The target for K2SiF6 (Fm-3m) is a band gap of 8.52 eV, within 0.01 eV. The setting to find is the biaxial strain in the (001) plane, and r2SCAN calculations in GPAW are used for it. The available settings are 0, +0.75, +1.5 and +2.25 %, and no others.

The first run, at +2.25 %, gives 8.46 eV.

Too low on the first run, at the edge of the range. Only one direction is left to search. With +1.5 %, the result is 8.52 eV.

That is within the tolerance, so the search stops here.